### Selecting from films with (001) faces by ionisation energy

Which of 13 films with (001) faces has an ionisation energy of 5.17 eV, within 0.10 eV? The ionisation energy is calculated for one candidate at a time with r2SCAN in GPAW 26.7.0.

Values of the band gap, known from earlier calculations, are listed for all candidates below.

| candidate | crystal structure | film | band gap (eV) |
|---|---|---|---|
| MgHf2O5(001) | Cmcm | 15.5 Å | 4.228 |
| PbTe(001) | rock salt | 12.9 Å | 1.369 |
| SiO2(001) | P4_12_12 | 7.1 Å | 4.327 |
| AlN(001) | – | 8 Å, Al at the surface | 3.828 |
| InCl(001) | Cmcm | 13.4 Å | 1.956 |
| Li4PH(001) | I4_1/a | 15.1 Å | 1.702 |
| AlSiP3(001) | Pnma | 12.1 Å | 0.658 |
| LiBr(001) | rock salt | 13.8 Å | 5.726 |
| CsI3(001) | Pnma | 15.7 Å | 2.162 |
| Pb3TeSe2(001) | Immm | 13.2 Å | 1.180 |
| BiPO4(001) | Cmcm | 3.6 Å | 3.559 |
| AgCl(001) | rock salt | 21.8 Å | 1.481 |
| MgSe(001) | rock salt | 5.4 Å | 3.114 |

The selection is guided by a trend seen in earlier results for films with (001) faces: those with a larger band gap tend to have a higher ionisation energy.

PbTe(001) is calculated first. Its ionisation energy is 4.75 eV. The last value being too low, InCl(001) follows, with a larger band gap of 1.956 eV. It returns 5.16 eV. This crystal therefore meets the requirement, and the search concludes after two runs.